# A chosen lattice parameter b for HfSnO4 (Cmmm), reached by varying the pressure

The question is at what pressure the lattice parameter b of HfSnO4 (Cmmm) equals 6.86 Å, give or take 0.01 Å. Each run is a PET-OMat-S calculation in UPET. The choice is limited to 0, 2.5, 5 and 7.5 GPa. Settings in between can't be run.

A first run at 0 GPa comes out at 6.90 Å.

We are too high at the moment. Since pressure usually shortens the lattice parameters, 2.5 GPa is the sensible next step. It comes out at 6.86 Å.

This meets the target, and we stop.